## Picking one of the crystals that contain bismuth by its bulk modulus

Which crystal should we pick? The candidates are 10 crystals that contain bismuth. The goal is a bulk modulus of 167.3 GPa, within 5.0 GPa. We compute the bulk modulus of each candidate separately, with PBEsol in VASP. Earlier calculations give the mean nearest-neighbour distance of each candidate. They are listed below.

```
candidate      structure  mean nearest-neighbour distance (Å)
ZnSiBiSb      I2_12_12_1                                 2.63
Sc2AlBiO6             R3                                 2.00
NaSn2BiO6             R3                                 2.12
K2Be2BiAs          P-6m2                                 2.74
Al4BiAs3            P3m1                                 2.50
Al2BiAs             P3m1                                 2.54
TlBiSe2             R-3m                                 3.01
NbRuBi      half-Heusler                                 2.70
GaInBi2             P3m1                                 2.79
Li2Mg2BiAs         P-4m2                                 2.75
```

Here a rule from crystals that contain bismuth helps. As the mean nearest-neighbour distance goes up, the bulk modulus mostly goes down in these crystals. We choose accordingly. The first candidate is ZnSiBiSb. Its bulk modulus comes out at 50.8 GPa. With the result below the target, the search moved to Sc2AlBiO6, whose mean nearest-neighbour distance is smaller at 2.00 Å, and obtained 162.5 GPa. So this is the crystal that matches the target of 167.3 GPa. The search ends.